This workflow searches for the biaxial strain in the (0001) plane that brings the mean nearest-neighbour distance of Cd2TeS (P3m1) to 2.610 Å (tolerance 0.001 Å). Each run is an LDA calculation in CP2K. Runs are possible at 0, +1, +2 and +3 % and at no other setting.

At 0 %, the initial run yields 2.585 Å.

Because stretching a crystal usually moves its atoms apart and the current value is too low, the workflow selects +2 % as the next setting. It returns 2.602 Å.

A straight line through the last two runs reaches the target at about +2.9 %. The nearest available setting is +3 %, which gives 2.610 Å.

The result is close enough to 2.610 Å, and the search stops here after three runs.